This search looked for a static permittivity of 11.05, within 0.40, among 11 crystals of three elements. The static permittivity was computed candidate by candidate with PBEsol in VASP 6.6.1. The table below records the band gap of each candidate, taken from earlier calculations.

```
candidate         band gap (eV)
MgAl2S4 (spinel)          2.430
Ca2AsBr (P3m1)            1.768
Li8SeS3 (Pm-3m)           2.916
K6SeS2 (I4/mmm)           2.232
CsClO3 (Pnma)             5.557
Zn2BeS3 (P3m1)            2.746
CuBSe2 (I-42d)            1.356
BaMg2P2 (P-3m1)           1.094
Al3BN4 (P-43m)            3.236
NaYbTe2 (R-3m)            1.062
Y2C3N6 (C2/m)             2.356
```

Earlier data on crystals of three elements linked a larger band gap with a lower static permittivity in most cases. This relation, limited to crystals of three elements, directed the search.

Candidate 1, Li8SeS3, gave a static permittivity of 7.54.

Too low. A smaller band gap was sought, and Ca2AsBr, at 1.768 eV, gave 9.65.

Since the value fell short of the target, CuBSe2 was chosen for its smaller band gap of 1.356 eV. Its result was 10.76.

The match was found here, after three runs.